For Zn3CdO4 (Amm2), the share of Zn replaced by Mg is adjusted until the volume per atom comes to 14.16 Å³, within 0.01 Å³. The volume per atom is calculated with MACE-MPA-0 in MACE 0.3.16. Runs are available only at 0, 33.3, 66.7 and 100 %.

Run one is at 66.7 % and gives 14.01 Å³.

The result is too low. To learn the direction, a second run is made at 33.3 %. It gives 14.07 Å³.

The step went the right way. It did not reach the target, so 0 % is next. It gives 14.16 Å³.

The target is met at 0 %, with 14.16 Å³.